This section follows a search for the strain along [001] under uniaxial stress that brings the transverse strain of HfTiCN (P4/mmm) to 0.17 %, with a tolerance of 0.03 %, based on PBE runs in Quantum ESPRESSO 7.5. Runs are available at -1.6, -0.8, +0.8 and +1.6 % and at no other settings, which means the setting in question can only be one of these.

At +0.8 %, the first value obtained is -0.14 %. It is known that a crystal that is stretched in one direction usually shrinks across it. With the current value too low, this pointed the search toward -1.6 %, and the run there gave 0.30 %. A linear estimate from the last two results places the target near -0.89 %. The closest setting available is -0.8 %, where the value is 0.15 %. This satisfies the tolerance, and the search is complete.

The following table gathers these runs, ordered as they were performed.

| strain (%) | transverse strain (%) |
|---|---|
| 0.8 | -0.14 |
| -1.6 | 0.30 |
| -0.8 | 0.15 |